**On the biaxial strain in the (0001) plane required for a specified volume per atom in MnFeNi9Pt (P3m1)**

The aim is to determine the biaxial strain in the (0001) plane at which the volume per atom of MnFeNi9Pt (P3m1) reaches 11.27 Å³ to within 0.02 Å³. The question is addressed through calculations with MACE-MPA-0 in MACE 0.3.16. Runs were possible at -2.4, -1.6, -0.8 and 0 % only, and the discussion below is confined to these settings.

As a starting point, the calculation at 0 % gives 11.64 Å³. At −1.6 %, the calculation gives 11.38 Å³. This setting was selected because the preceding value was too high and because stretching a crystal usually gives it more volume.

From the last two runs, a linear estimate gives about −2.28 %. Of the available settings, −2.4 % lies closest, and it yields 11.26 Å³. This is sufficiently close to the target value of 11.27 Å³, and the search ends here.